Among 8 crystals that contain gallium, the one with a band gap of 1.718 eV, within 0.070 eV, is sought. The band gap is calculated for one candidate at a time, with AK13 in VASP. Relaxation of the structures was done beforehand, with r2SCAN.

The table below gives the known mean atomic mass of every candidate.

| candidate | structure | mean atomic mass (u) |
|---|---|---|
| Ga3InN4 | Cm | 47.5 |
| Ga2SbAs2P | Imm2 | 73.7 |
| Ga3B2P5 | R3m | 38.6 |
| AlGa3InAs5 | R3m | 72.6 |
| Ga7Sb2As2P3 | R3m | 69.6 |
| AlGa3InP5 | R3m | 50.6 |
| GaIn3N4 | Cm | 58.8 |
| AlGa2As2P | Imm2 | 57.9 |

Earlier results are available for crystals that contain gallium. They show that those with a higher mean atomic mass mostly have a smaller band gap, and the candidates are chosen accordingly.

For AlGa3InAs5, taken first, a band gap of 0.958 eV is found. The value is too low. The next candidate, GaIn3N4, has a lower mean atomic mass (58.8 u). For it, 0.719 eV is obtained. The rule of thumb fails for GaIn3N4. Its result lies further from the target. The mean atomic mass alone is not enough. The search proceeds. Since the result falls short of the target, Ga3InN4 follows, its mean atomic mass being lower at 47.5 u. The result is 1.755 eV. This is the crystal that was looked for, and the search ends.